At what biaxial strain in the (001) plane does MgO2 (Pa-3) get a volume per atom of 9.45 Å³, within 0.04 Å³? Calculations with optB88-vdW in VASP answer that. Keep in mind that calculations could only be done for -4.5, -3, -1.5 and 0 %.

First try: 0 %, which gives 9.56 Å³. The value so far is too high. Since stretching a crystal usually gives it more volume, the next setting to try is −3 %, which gave 9.17 Å³. A straight line through the last two runs reaches the target at about −0.8 %. The nearest available setting is −1.5 %, which gives 9.36 Å³. Neither −1.5 % nor 0 % gets within tolerance, although 9.45 Å³ lies between their results and no setting sits between them. Best of the two is −1.5 % with 9.36 Å³. Linear interpolation suggests the target corresponds to about −0.8 %.